### Tuning the strain normal to the plane of In2Ag2Te3Se (C2) by biaxial strain in the (001) plane

Using GPAW with PBEsol, we search for the biaxial strain in the (001) plane giving In2Ag2Te3Se (C2) a strain normal to the plane of 3.1 %, within 0.3 %. The available settings are -2.4, -1.2, +1.2 and +2.4 %, and runs are limited to these.

At +1.2 %, the first result is -1.5 %. It is known that a crystal that is stretched in a plane usually gets thinner across it. As the current value is too low, the search moves to -2.4 % and obtains 3.0 %. With 3.0 % at -2.4 %, the target of 3.1 % is met after two runs.